Calculations with UPET at the PET-OMAD-S level are used to find the share of Al replaced by Zn at which TiNbAl6 (C2/m) has a lattice parameter b of 3.7988 Å ± 0.0020 Å. The permitted settings are 0, 5.56, 8.33 and 16.67 %. No other values can be requested.

Starting value: 3.8036 Å at 5.56 %. The value is above the target, and the direction of change is not yet known. A second run at 0 % gives 3.8145 Å.

From the last two points, a straight line predicts the target at about 8.0 %. Running at 8.33 %, the nearest available value, gives 3.7985 Å. That lies within the tolerance, so no further runs are made.